Here it is shown how one of 10 crystals that contain niobium can be found with a volume per atom within 0.6 Å³ of 11.9 Å³. Each calculation is made with r2SCAN in VASP 6.6.1 and covers a single candidate.

Before the search is started, the mean atomic mass is known for every candidate, as shown below.

```
candidate     structure  mean atomic mass (u)
TaNb3C4            Imm2                    63
Nb3AsP2              Cc                    69
NbRhGe     half-Heusler                    89
KNbSe3              R3m                    74
ZrNbSiC             R3m                    56
TaNbW              Amm2                   153
Nb4N              Pm-3m                    77
Zr2Ti3Nb          P-6m2                    70
TaNb3V2N6          P3m1                    54
NbBiTe4          P2_1/m                   135
```

For crystals that contain niobium, the mean atomic mass and the volume per atom have mostly risen together in earlier results: a higher mean atomic mass went with a larger volume per atom. The next candidate is chosen on this basis.

To begin with, the volume per atom of NbBiTe4 is calculated. It is 31.4 Å³. The value is too high. The next candidate is therefore TaNb3V2N6, whose mean atomic mass of 54 u is lower, and 10.1 Å³ is found for it. The next candidate is chosen with a straight line through the last two results, which meets the target at a mean atomic mass of about 61 u. This is closest to TaNb3C4 (63 u), which gives 11.6 Å³. This result lies within the tolerance, and the search among the crystals is stopped here after three runs.